To find a crystal among 9 crystals that contain oxygen with a transverse speed of sound of 2.60 km/s, within 0.06 km/s, the candidates were calculated one by one with PET-OMAD-S, using UPET 0.3.1.

The search made use of the mean atomic mass, known for every candidate, as listed in the following table.

\begin{tabular}{lrr}
\hline
candidate & structure & mean atomic mass (u) \\
\hline
W2MoS3O6 & Cmmm & 55 \\
GaIn3Cd2O8 & R-3m & 55 \\
Na2Co4CuAgO8 & P-1 & 36 \\
YScP2O8 & I-4m2 & 27 \\
Rh2O3 & R-3c & 51 \\
Mg2Pt3O8 & P6\_3mc & 59 \\
Mg2SiGeO6 & R3 & 25 \\
La3Ge2N3O4 & I-4m2 & 56 \\
ZnCdC2O6 & R-3 & 30 \\
\hline
\end{tabular}

Among crystals that contain oxygen, earlier results had shown that a higher mean atomic mass was mostly accompanied by a lower transverse speed of sound. I used this to choose the next candidate. The first candidate was La3Ge2N3O4, whose transverse speed of sound came out as 3.78 km/s. Since the result was too high, the next candidate was chosen with a higher mean atomic mass. This was Mg2Pt3O8 (59 u), which gave 2.61 km/s. It was thus the crystal the search had aimed at, and no further candidates were examined.